The volume per atom of ZrS2 (CdI2 type) was to be brought to 20.82 Å³, within 0.04 Å³, by choice of the biaxial strain in the (0001) plane. The runs used PBE+D3(BJ) in GPAW. No runs were possible between or beyond the listed settings, which were -2.4, -1.6, -0.8 and 0 %.

The first run, at 0 %, gave 21.67 Å³. The next setting, -1.6 %, was chosen on the side indicated by the fact that stretching a crystal usually gives it more volume, as the value so far was too high. It gave 21.10 Å³. A straight line through the last two runs reached the target at about -2.39 %. The nearest setting available, -2.4 %, gave 20.82 Å³. This was close enough to 20.82 Å³, and the search was closed after three runs.

The table below records every run in the order in which it was carried out.

| strain (%) | volume per atom (Å³) |
|---|---|
| 0 | 21.67 |
| -1.6 | 21.10 |
| -2.4 | 20.82 |